Problem: find the pressure for which the volume per atom of Sr2VSnS6 (P-3m1) equals 19.734 Å³ within a tolerance of 0.100 Å³. Calculations use PBEsol in GPAW 26.7.0. Consider only 0, 1.5, 3, 4.5 and 6 GPa, since runs at any other setting are not possible here.

A first calculation at 0 GPa gives 22.059 Å³. The value so far is too high. Since pressure lowers the volume per atom, the next setting is 3 GPa. It gives 20.690 Å³. A linear estimate based on the last two runs gives about 5.1 GPa. At 4.5 GPa, the nearest available setting, the result is 20.211 Å³. From the last two runs, a linear estimate gives 6.0 GPa. The run at the nearest setting, 6 GPa, yields 19.788 Å³. The result is within the tolerance of the target value, so no further run is needed. The search took four runs.